We seek the strain along [001] under uniaxial stress at which Ta2W2Mo (Fmm2) attains a volume per atom of 16.28 Å³, within 0.01 Å³, using PBEsol calculations in VASP. Calculations are, however, available only at -2.4, -1.6, -0.8 and 0 %, so the answer must be drawn from these settings alone.

A first calculation at 0 % produces 16.33 Å³. Because stretching a crystal usually gives it more volume, a value that is too high indicates which side of the range to explore. The next run, at −0.8 %, yields 16.28 Å³. This agrees with the target of 16.28 Å³ to within the tolerance, and the search ends after two runs.